### Screening crystals that contain phosphorus for a target band gap

The aim is to find which of 8 crystals that contain phosphorus has a band gap of 2.497 eV, within 0.300 eV. The band gap is calculated for one candidate at a time with r2SCAN0 in the unnamed plane-wave code. The calculations use geometries relaxed earlier with PBEsol. The following table gives the known mean atomic mass of each candidate.

| candidate | structure | mean atomic mass (u) |
|---|---|---|
| Al2Ga4Sb3P3 | Pm | 66 |
| BPO4 | I-4 | 18 |
| Li3PO4 | Pmn2_1 | 14 |
| AlPO4 | I-4 | 20 |
| In5As4P | I-4 | 90 |
| AlP | zinc blende | 29 |
| GaPO4 | I-4 | 27 |
| ScPO4 | I-4 | 23 |

The candidates are crystals that contain phosphorus. For such crystals that contain phosphorus, earlier results link a higher mean atomic mass with a smaller band gap in most cases. The choice relies on this link.

The search starts with GaPO4, which gives 7.899 eV. The value exceeds the target, so the search moves to a higher mean atomic mass. Al2Ga4Sb3P3, at 66 u, gives 1.183 eV. The result is too low, so the next candidate has a lower mean atomic mass: AlP, at 29 u. It gives 3.170 eV. Result of the search: no match. To meet the target of 2.497 eV, the wanted crystal should have a mean atomic mass between 29 u and 66 u, judging from the computed values and the rule used to choose candidates. No untried candidate lies in this range. The best result was 3.170 eV, for AlP.